Matching a desired longitudinal speed of sound within crystals that contain strontium

Which of 10 crystals that contain strontium has a longitudinal speed of sound of 4.04 km/s, within 0.10 km/s? To answer this, the longitudinal speed of sound is calculated candidate by candidate at the PBEsol level using VASP 6.6.1.

The volume per atom of each candidate, known from earlier calculations, is listed below.

| candidate | structure | volume per atom (Å³) |
|---|---|---|
| SrCaC2O6 | R-3 | 13.17 |
| Sr3CaZn2N4 | Amm2 | 17.96 |
| Sr2ScTaO6 | Amm2 | 13.22 |
| Sr2MgS3 | P-3m1 | 23.36 |
| SrHg2 | P6/mmm | 27.83 |
| Sr3LiAsO6 | R-3c | 12.95 |
| BaSr2Al3Ge3H3 | R3 | 19.42 |
| Sr3SnTe4 | Pm-3m | 35.15 |
| Sr2Sn | Pnma | 36.62 |
| SrSnP | P4/nmm | 27.71 |

Among crystals that contain strontium, previous calculations show that a larger volume per atom generally accompanies a lower longitudinal speed of sound. The selection is informed by this correlation.

1. The first candidate, Sr2MgS3, gives a longitudinal speed of sound of 5.46 km/s.
2. As this exceeds the target, a crystal with a larger volume per atom is chosen next: Sr3SnTe4, with 35.15 Å³, which gives 3.52 km/s.
3. The result is below the target, so SrHg2, with a smaller volume per atom of 27.83 Å³, is calculated next and gives 2.46 km/s.
4. The calculation for SrHg2 runs against the rule of thumb, moving away from the target, so the volume per atom cannot be the only guide. We continue with the remaining candidates. With the value too low, a smaller volume per atom is sought, and SrSnP (27.71 Å³) is selected. It returns 4.10 km/s.

The target is reproduced within the tolerance, and this crystal is accordingly selected.